# Screening films with (10-11) faces for a specified surface energy

With PET-OMat-S in UPET 0.3.1, 10 films with (10-11) faces are calculated one at a time until a surface energy within 0.06 J/m² of 1.82 J/m² is found. Earlier calculations give the following values of mean nearest-neighbour distance for the candidates.

```
candidate	crystal structure	film	mean nearest-neighbour distance (Å)
Rh(10-11)	hcp	6.2 Å	2.66
CaAl2Ge2(10-11)	P-3m1	13.0 Å	2.63
BaMg2Sb2(10-11)	P-3m1	14.9 Å	2.97
Ag2Au(10-11)	CdI2 type	12.0 Å	2.90
AlAg(10-11)	R-3m	10.2 Å	2.71
Ag6Au7(10-11)	R-3m	13.9 Å	2.79
Al3Ni2(10-11)	R-3m	9.5 Å	2.41
Cr7W6(10-11)	R-3m	8.2 Å	2.42
AgAu4(10-11)	R-3m	10.1 Å	2.86
Ta2NbC3(10-11)	P-62m	10.0 Å	2.10
```

Earlier work on films with (10-11) faces shows that a larger mean nearest-neighbour distance is mostly found together with a lower surface energy, and this is used to direct the search.

Candidate 1: Rh(10-11). Result: 2.12 J/m².

Too high. Moving to a larger mean nearest-neighbour distance, the search takes Ag6Au7(10-11), whose mean nearest-neighbour distance is 2.79 Å, and obtains 0.64 J/m².

Estimate (straight line through the last two results): mean nearest-neighbour distance about 2.69 Å. Nearest remaining: AlAg(10-11) (2.71 Å). Result: 0.85 J/m².

No crystal was found to meet the target of 1.82 J/m². According to the rule governing the search and the values obtained so far, the required mean nearest-neighbour distance lies between 2.66 Å and 2.71 Å, and none of the untried candidates lies within that span. Closest recorded value: 2.12 J/m², for Rh(10-11).